The minimum direct gap of CdSe (zinc blende) as a function of pressure

I looked for the pressure at which CdSe (zinc blende) has a minimum direct gap of 0.611 eV, allowing 0.009 eV either way, and used PBE in ABINIT for every run. Runs can be done at 0, 1.5, 3 and 4.5 GPa and at no other setting.

At 4.5 GPa, the first run gave 0.656 eV. Starting from the extreme setting gave a result above the target, so there was only one direction left to go. I moved to 1.5 GPa, and the result was 0.550 eV. The last two runs put the target at about 3.2 GPa on a straight line. At 3 GPa, the nearest available setting, I got 0.606 eV. Since this lies within the tolerance, no further runs were needed. The search took three runs in total.